Exercise: at which biaxial strain in the (100) plane does the density of states near the Fermi level of Nb2Co7 (C2/m) reach 1.175 states/eV per atom, within 0.001 states/eV per atom? Calculations with r2SCAN in VASP answer this. Before these calculations, the crystal structures were relaxed with PBEsol. We may compute the crystal at -1.6, -0.8, 0, +0.8 and +1.6 % and at no other setting.

A first run at +1.6 % yields 1.101 states/eV per atom. An end setting was used first and its value is too low. Only one side is left to search, and 0 % comes next, with 1.171 states/eV per atom. Still short of the target in the right direction, we move further to -1.6 %. It yields 1.186 states/eV per atom. A straight line through the last two runs reaches the target at about -0.43 %. The nearest available setting is -0.8 %, which gives 1.178 states/eV per atom. Result: no setting found. The neighbours -0.8 % and 0 % bracket 1.175 states/eV per atom, both outside the tolerance, and -0.8 % comes closer, at 1.178 states/eV per atom. Interpolating linearly, 1.175 states/eV per atom would be reached at about -0.46 %.